**Screening crystals that contain niobium for a prescribed formation energy**

A crystal with a formation energy of -0.7850 eV/atom, within 0.1000 eV/atom, is sought among 15 crystals that contain niobium. One candidate at a time is calculated with WC in GPAW.

For each candidate, the mean nearest-neighbour distance has been calculated before. These values are summarised in the table that follows.

```
candidate     structure  mean nearest-neighbour distance (Å)
Nb2VC3            P-3m1                                 2.16
TaNb               R-3m                                 2.83
NbW                R-3m                                 2.75
KNbO3              P4mm                                 2.08
NaNbO3             P4mm                                 2.02
Nb3Os             Pm-3n                                 2.63
NbMoC2           P4/mmm                                 2.20
TaNbC2           P4/mmm                                 2.22
Nb4W5             P-3m1                                 2.74
K2TaNbO6         P4/mmm                                 2.15
Ti2NbC3           P-3m1                                 2.17
HfNbW4C6           P3m1                                 2.19
NbCo2Pt          P4/mmm                                 2.62
NbNiSi     half-Heusler                                 2.43
CsNbO3             P4mm                                 2.10
```

Earlier results are available for crystals that contain niobium. They show that the formation energy mostly rises with the mean nearest-neighbour distance, so a larger mean nearest-neighbour distance points to a higher formation energy. This guides the selection.

The search starts with TaNbC2, which gives -0.6663 eV/atom.

Too high a result calls for a smaller mean nearest-neighbour distance. The candidate HfNbW4C6, at 2.19 Å, gives -0.1603 eV/atom.

Contrary to the expected trend, HfNbW4C6 lies further from the target. The mean nearest-neighbour distance alone does not decide the outcome. Since the value is too high, NaNbO3 is taken next for its smaller mean nearest-neighbour distance of 2.02 Å. The result is -2.5752 eV/atom.

A linear estimate gives a mean nearest-neighbour distance of about 2.15 Å. Among the remaining candidates, K2TaNbO6 comes closest at 2.15 Å. It gives -2.6702 eV/atom.

Against expectation, the result for K2TaNbO6 is further from the target. The mean nearest-neighbour distance gives only a rough guide. Since the value is too low, Ti2NbC3 is taken next for its larger mean nearest-neighbour distance of 2.17 Å. The result is -0.8496 eV/atom.

The crystal therefore meets the target. No further candidates were examined.